Finding the biaxial strain in the plane normal to [001] that gives W3N4 (Pm-3m) a target volume per atom

I wanted to find the biaxial strain in the plane normal to [001] at which W3N4 (Pm-3m) has a volume per atom of 9.91 Å³, give or take 0.04 Å³, and used PBEsol in the unnamed code to get there. For this I'm restricted to runs at -3.56, -2.99, 0 and +1.81 %.

I started at -3.56 % and got 9.84 Å³. So far the value is too low. We know that stretching a crystal usually gives it more volume, so the next setting I tried was 0 %. It gave 10.43 Å³.

From a linear estimate on the last two runs, the target should be at about -3.14 %. I went with -2.99 %, the nearest option, and it gives 9.93 Å³. That falls inside the tolerance, and the search took three runs in total.